We search 15 point defects in crystals that contain tin for one with a maximum gap near the Fermi level of 1.921 eV, within 0.100 eV. Each candidate is calculated in turn with r2SCAN+D3(BJ)-ATM in the unnamed code.

For each candidate the distance to the site's neighbours is already known from earlier calculations:

```
candidate   crystal structure                      defect  mean distance to neighbours (Å)
SnS2                CdI2 type  Hf-doped, cell of 27 atoms                            2.567
BeSnAsP                    Cc   B-doped, cell of 32 atoms                            2.064
ZnSnP2                  I-42d                      10% Te                            2.803
SnO2                 P4_2/mnm   N-doped, cell of 48 atoms                            2.106
SnSe2               CdI2 type  Sc-doped, cell of 27 atoms                            2.718
Si7SnC8                 F-43m                    3.12% As                            2.246
Ca3SnO                  Pm-3m                      25% Bi                            3.428
Cu2ZnSnSe4                I-4  Li-doped, cell of 40 atoms                            2.483
Ge2SnO6                    C2  Bi-doped, cell of 36 atoms                            2.108
Ga4SnSb2Te              I-42m  Bi-doped, cell of 32 atoms                            2.727
CdCu2SnSe4              I-42m  Al-doped, cell of 32 atoms                            2.403
TiSn3O8                  C222                    16.7% Sb                            2.048
GeSnO4                   Cmmm  Sb-doped, cell of 24 atoms                            2.038
Ba2ZrSnO6               Fm-3m  Al-doped, cell of 40 atoms                            1.985
HfSnS4                  P-3m1                      25% Al                            2.453
```

For point defects in crystals that contain tin, earlier results suggest that as the distance to the site's neighbours rises, the maximum gap near the Fermi level tends to fall. That helps in choosing which candidate to try.

The first candidate is Si7SnC8 with 3.12% As, and its maximum gap near the Fermi level comes out as 1.439 eV. Too low, so we pick a smaller distance to the site's neighbours. For N-doped SnO2, with 2.106 Å, we get 1.863 eV. This is the crystal we were after, which ends the search after two runs.